Tuning the minimum optical phonon frequency of TiMoN2 (P-6m2) by pressure

At what pressure does TiMoN2 (P-6m2) have a minimum optical phonon frequency of 257 cm⁻¹, to within 1 cm⁻¹? I find out with calculations in SIESTA, using PBEsol. For this question I am restricted to runs at 0, 3, 6 and 9 GPa.

At 0 GPa the result is 246 cm⁻¹. I began at an extreme setting, and the value came out too low. That leaves the settings on a single side, and of these I take 6 GPa next. The result is 254 cm⁻¹. A straight line through the last two runs reaches the target at about 8.2 GPa. The nearest setting available is 9 GPa, which gives 258 cm⁻¹. This is within the tolerance, so I stop here.